**Setting the change in volume per atom of Ni3Sn4 (C2/m) through adjustment of the pressure**

The question addressed here is which pressure gives Ni3Sn4 (C2/m) a change in volume per atom of -6.8 %, to within 0.4 %. Runs are carried out with LDA in CP2K. The set of permitted settings is limited to 5, 10, 15 and 20 GPa, and any run must use one of these.

Starting at 20 GPa yields -11.4 %. The first run was made at one end of the range of settings, and its value came out too low. Only settings on one side of it therefore remain, so 15 GPa was run next, giving -9.2 %. A straight line through the last two runs reaches the target at about 9.5 GPa. The nearest available setting is 10 GPa, which gives -6.6 %. The result is within tolerance, which concludes the search.

The table below gives each of the runs described above, in the order in which they were completed.

```
pressure (GPa)  change in volume (%)
20                             -11.4
15                              -9.2
10                              -6.6
```